This section finds the shear strain ε_xy that gives C (diamond) a minimum direct gap of 4.93 eV, within 0.03 eV. All runs used PBEsol as implemented in the unnamed code. Only 0, +0.57, +0.86, +1.43, +1.71 and +2 % are available as settings for the runs.

We started at 0 %. This gives 5.57 eV.

An extreme setting was tried first. It gave a value that was too high, which left settings on one side only. The second run, with +0.57 %, gave 5.39 eV.

The linear estimate is +2.03 %. The nearest setting we can use is +2 %. It gives 4.93 eV.

The search stops here, since the result matches 4.93 eV within the tolerance.